Screening films with (010) faces for a target band gap

The question was which of 11 films with (010) faces had a band gap of 2.60 eV, within 0.10 eV. I calculated the band gap for one candidate at a time with r2SCAN+D3(BJ)-ATM in the unnamed plane-wave code.

Earlier calculations had given the mean nearest-neighbour distance for every candidate, listed below.

```
candidate        crystal structure    film  mean nearest-neighbour distance (Å)
TaNO(010)                   P2_1/c   5.1 Å                               1.9170
NbGaO4(010)                   P2/c  16.7 Å                               1.8942
Ta2O5(010)                    Cmmm  19.5 Å                               1.9271
HfSiO4(010)                   Cmmm   6.5 Å                               1.8141
SiGeO4(010)                 P2_1/c   8.7 Å                               1.7563
SrCa4O5(010)                  C2/m   6.8 Å                               2.2452
AlGa3As2P2(010)                 Cm   7.9 Å                               2.3545
Ba6NO3F2(010)                 C2/m  11.7 Å                               2.6015
Mg3Cd2O5(010)                 Immm   4.4 Å                               2.1408
Nb2AsP(010)                     Pc   4.8 Å                               2.5139
Ag2S3(010)                    Fdd2  12.3 Å                               2.2314
```

In earlier results for films with (010) faces, the band gap was mostly smaller when the mean nearest-neighbour distance was larger, which I used to pick the next candidate.

My first pick was AlGa3As2P2(010), with a result of 1.43 eV. Too low, so I moved to a smaller mean nearest-neighbour distance and tried Mg3Cd2O5(010), whose mean nearest-neighbour distance is 2.1408 Å. The result was 2.19 eV. A straight line through the last two results put the target at a mean nearest-neighbour distance of about 2.0255 Å. Of the crystals left, Ta2O5(010) came nearest (1.9271 Å), and it gave 1.42 eV. The step to Ta2O5(010) led away from the target, against expectation, so the mean nearest-neighbour distance did not tell the whole story. The search continued. Since the value was too low, I went for SiGeO4(010), with a smaller mean nearest-neighbour distance of 1.7563 Å. It came out at 3.85 eV. The last two points, on a straight line, pointed to a mean nearest-neighbour distance of about 1.8442 Å. Among the remaining crystals, HfSiO4(010) with 1.8141 Å was closest. It gave 2.65 eV. The result was within the tolerance, so the search among the crystals ended here after five runs.